The task: find the share of Ge replaced by Si at which In2Ge2O7 (C2/m) has a lattice parameter c of 4.962 Å, to within 0.003 Å. Each run is a MACE-MPA-0+D3(BJ) calculation in MACE. Only the settings 0, 10, 16.67 and 25 % are available for runs.

At 0 %, the first result is 4.987 Å. The first result, taken at an end of the range, was too high. That leaves settings on one side only, so we go on with 16.67 %, which yields 4.944 Å. A straight line through the last two runs reaches the target at about 9.7 %. The nearest available setting is 10 %, which gives 4.962 Å. The result is within the tolerance, so no more runs are needed. The search took three runs.